## Picking one of the crystals that contain germanium by its volume per atom

There are 13 crystals that contain germanium to choose from. The target is a volume per atom of 31.3 Å³, with a tolerance of 0.7 Å³. The candidates are calculated one after another with PBEsol in VASP 6.6.1. The following table gives the mean atomic mass of each candidate, which is already known.

```
candidate,structure,mean atomic mass (u)
Sr2SiGeO6,Pmma,37.19
CsKGe2Cl6,P4/mmm,53.00
Ge4Te2SeS,C2/m,82.09
Ni2Ge3,P-3m1,67.06
Hg2GeSnBi3P,P1,156.30
ZrHfTi2Si4Ge4,C222,64.03
Si3Ge3Sn4,Imm2,77.70
Pd4SiGe3,P2_1/m,83.96
Cu2HgGeSeS3,Cm,71.93
Co3Ge2S2,R-3m,55.17
Li2ZnGeO4,C2/m,26.99
TiGe4SnO8,P2/m,41.79
Si3Ge5SnPb,Cm,77.33
```

We use a trend to guide the search. For crystals that contain germanium, earlier results link a higher mean atomic mass to a larger volume per atom in most cases.

1. The first crystal to be calculated is Ni2Ge3. It gives 14.3 Å³.
2. This result is too low. So the next candidate should have a higher mean atomic mass. I chose Pd4SiGe3, with a mean atomic mass of 83.96 u. It gives 15.5 Å³.
3. Since the value is too low, the search moves to a higher mean atomic mass. The next candidate is Hg2GeSnBi3P, with 156.30 u. It gives 31.4 Å³.

The result lies within the tolerance. This crystal is the answer, found after three runs.